**Finding the biaxial strain in the (001) plane at which CuBS2 (I-42d) has the desired mean nearest-neighbour distance**

This search concerns CuBS2 (I-42d): which biaxial strain in the (001) plane brings its mean nearest-neighbour distance to 1.9996 Å, within 0.0005 Å? Each run is a calculation with LDA in CP2K. The runs are restricted to the settings -0.5, 0, +0.5 and +1 %. Intermediate values cannot be computed.

The search begins at 0 %, with a result of 2.0025 Å. The value obtained is too high. Physically, stretching a crystal usually moves its atoms apart. The search accordingly proceeds to −0.5 %, with a result of 1.9995 Å. This is within the tolerance, and the search ends here. By interpolation between the runs, the exact value of 1.9996 Å corresponds to about −0.483 %.